**Screening crystals of space group P6/mmm for a chosen maximum atomic spin moment**

The task: find which of 9 crystals of space group P6/mmm reaches a maximum atomic spin moment of 0.763 μB, within 0.050 μB, calculating one candidate at a time with PBEsol in SIESTA. Earlier calculations supply the following values of density of states near the Fermi level:

```json
[
  {"candidate": "MnB2", "DOS within 0.2 eV of the Fermi level (states/eV per atom)": 0.3},
  {"candidate": "Mn3CdGe2", "DOS within 0.2 eV of the Fermi level (states/eV per atom)": 0.7},
  {"candidate": "Mn3Ge2Sn", "DOS within 0.2 eV of the Fermi level (states/eV per atom)": 0.5},
  {"candidate": "Mn3Ge2Pb", "DOS within 0.2 eV of the Fermi level (states/eV per atom)": 0.5},
  {"candidate": "Mn3ZnGe2", "DOS within 0.2 eV of the Fermi level (states/eV per atom)": 1.0},
  {"candidate": "NiPd", "DOS within 0.2 eV of the Fermi level (states/eV per atom)": 1.6},
  {"candidate": "LaCo5", "DOS within 0.2 eV of the Fermi level (states/eV per atom)": 1.6},
  {"candidate": "CaNi5", "DOS within 0.2 eV of the Fermi level (states/eV per atom)": 1.2},
  {"candidate": "CrB2", "DOS within 0.2 eV of the Fermi level (states/eV per atom)": 0.8}
]
```

Earlier results for crystals of space group P6/mmm show that those with a higher density of states near the Fermi level mostly have lower values of maximum atomic spin moment. This guides the choice. The first result, for Mn3CdGe2, is 2.337 μB. This is more than the target, which points toward a higher density of states near the Fermi level. NiPd, with 1.6 states/eV per atom, gives 0.799 μB. This is the crystal that was looked for, and the search ends.